**Picking one of the sheets that contain sulfur to match an ionisation energy**

Calculations with PBEsol in CP2K, done one candidate at a time, were used to find which of 10 sheets that contain sulfur has an ionisation energy of 6.454 eV, within 0.030 eV. Geometries come from an earlier relaxation with PBE+D3(BJ). The table lists the band gap for each candidate, from previous calculations.

| candidate | form | band gap (eV) |
|---|---|---|
| HfSnS4 | 2 layers | 0.216 |
| WMo2S6 | single layer | 1.836 |
| PtSnS4 | single layer | 1.253 |
| MoS2 | single layer | 1.810 |
| Hf2TiS6 | 2 layers | 0.477 |
| PtS2 | single layer | 1.810 |
| ZrHfS4 | single layer | 1.047 |
| HfSeS | 4 layers | 0.572 |
| W2MoS6 | single layer | 1.875 |
| HfS2 | 3 layers | 1.068 |

Among sheets that contain sulfur, a larger band gap has mostly gone with a lower ionisation energy in earlier results, so the search uses that.

MoS2 first: 5.989 eV. Below target, so the next candidate has a smaller band gap: HfS2 at 1.068 eV. It gives 6.443 eV. That is close enough to 6.454 eV to be within the tolerance, so this crystal is the one sought.